**Finding the biaxial strain in the (001) plane that gives NiMo (P4/mmm) a target volume per atom**

At which biaxial strain in the (001) plane does the volume per atom of NiMo (P4/mmm) reach 12.87 Å³, within 0.01 Å³? You answer this with r2SCAN calculations in VASP. Only the settings -0.8, 0, +0.8 and +1.6 % are available for runs.

You start at 0 % and obtain 12.93 Å³.

So far the result is too high. We know that stretching a crystal usually gives it more volume. This tells us which side to search, and the next run uses −0.8 %, which gives 12.87 Å³.

This lies within the tolerance, so the search stops.